### Selection from crystals of three elements by Fermi velocity

Among 14 crystals of three elements, the aim is a Fermi velocity of 9.5 ×10⁵ m/s (tolerance 0.3 ×10⁵ m/s). Candidates are calculated one by one using PBE in VASP.

Earlier calculations give the mean nearest-neighbour distance of each candidate:

| candidate | mean nearest-neighbour distance (Å) |
|---|---|
| Ta2SiC (Pmm2) | 2.36 |
| CoNiSn2 (Pmm2) | 2.55 |
| TiCo2Ag (P-6m2) | 2.54 |
| AgTe2Se (I4/mmm) | 2.92 |
| Fe2CoPd (Pmmm) | 2.54 |
| CuAgSn2 (P-3m1) | 2.73 |
| LiSc2Pt (Heusler) | 2.86 |
| Mn2TeS (R-3m) | 2.61 |
| CrPtSe2 (P-3m1) | 2.63 |
| InAgSn (half-Heusler) | 2.98 |
| Co2PdPt (Cmmm) | 2.66 |
| Li2GaIr (F-43m) | 2.59 |
| Co2CuRu (Cm) | 2.52 |
| AgAu2Sn (F-43m) | 2.95 |

Among crystals of three elements, previous calculations indicate that those with a larger mean nearest-neighbour distance tend to have a higher Fermi velocity. The search uses this trend.

Starting with AgTe2Se, we obtain a Fermi velocity of 9.0 ×10⁵ m/s. This is too low, so a crystal with a larger mean nearest-neighbour distance follows: AgAu2Sn, with 2.95 Å. It gives 9.4 ×10⁵ m/s. After two runs, this crystal is identified as the one sought.